## On the biaxial strain in the (11-20) plane required for a given mean nearest-neighbour distance of ZrHfPb2O6 (R3m)

To find the biaxial strain in the (11-20) plane at which ZrHfPb2O6 (R3m) has a mean nearest-neighbour distance of 2.1267 Å (within 0.0001 Å), I ran a series of SevenNet-l3i5+D3(BJ) calculations in SevenNet 0.13.0. Please keep in mind that only -1.2, 0, +1.2 and +2.4 % can be computed. Intermediate settings are not accessible.

At 0 %, the calculation gives 2.1255 Å. At this point the result is too low. It is known that stretching a crystal usually moves its atoms apart, so the search moves to +2.4 %. This gives 2.1270 Å. Since the target is bracketed by 0 % and +2.4 %, I tried +1.2 %, which lies between them, and obtained 2.1267 Å. The result is within the tolerance, which ends the search after three runs.